### Screening crystals of three elements by net spin moment per atom

Which of 9 crystals of three elements has a net spin moment per atom of 1.56 μB, within 0.06 μB? We calculate the net spin moment per atom for one candidate at a time, using MS2 in VASP 6.6.1. The crystal structures were relaxed with PBEsol before these calculations.

The table below lists the density of states near the Fermi level of each candidate. These values come from earlier calculations.

```json
[
  {"candidate": "NbVSe4", "structure": "Cmmm", "DOS within 0.2 eV of the Fermi level (states/eV per atom)": 0.5},
  {"candidate": "InCoAu2", "structure": "P3m1", "DOS within 0.2 eV of the Fermi level (states/eV per atom)": 0.4},
  {"candidate": "MnFePd6", "structure": "P4/mmm", "DOS within 0.2 eV of the Fermi level (states/eV per atom)": 0.6},
  {"candidate": "TiTaO4", "structure": "Cmmm", "DOS within 0.2 eV of the Fermi level (states/eV per atom)": 0.4},
  {"candidate": "FeCoB2", "structure": "Pmn2_1", "DOS within 0.2 eV of the Fermi level (states/eV per atom)": 0.4},
  {"candidate": "CrAl8Mo", "structure": "C2/m", "DOS within 0.2 eV of the Fermi level (states/eV per atom)": 0.3},
  {"candidate": "Fe2Co3Pt3", "structure": "P4mm", "DOS within 0.2 eV of the Fermi level (states/eV per atom)": 0.7},
  {"candidate": "Fe2TeO", "structure": "R-3m", "DOS within 0.2 eV of the Fermi level (states/eV per atom)": 0.8},
  {"candidate": "Fe5Co4Pd", "structure": "P4/mmm", "DOS within 0.2 eV of the Fermi level (states/eV per atom)": 0.5}
]
```

The choice was guided by earlier results for crystals of three elements. In that group, those with a higher density of states near the Fermi level mostly have a larger net spin moment per atom. We start with CrAl8Mo. The result is 0.10 μB. The result is below the target. The next candidate should have a higher density of states near the Fermi level. We choose MnFePd6, at 0.6 states/eV per atom. It gives 1.18 μB. We draw a straight line through the last two results. It meets the target at a density of states near the Fermi level of about 0.7 states/eV per atom. The nearest remaining crystal is Fe2Co3Pt3 (0.7 states/eV per atom). Its result is 1.53 μB. This is within the tolerance. So this crystal is the one, found after three runs.